# Mean nearest-neighbour distance of GaP (R-3m) as a function of biaxial strain in the (11-20) plane

Calculations with AM05 in SIESTA are used to find the biaxial strain in the (11-20) plane that brings the mean nearest-neighbour distance of GaP (R-3m) to 2.313 Å within 0.002 Å. Calculations are available only at the following settings: -1, 0, +1 and +2 %.

At 0 %, the initial run gives 2.304 Å. At this stage the result is too low. It is known that stretching a crystal usually moves its atoms apart. The search therefore moves to +1 %, where the value is 2.313 Å. This meets the tolerance, and the search is complete after two runs.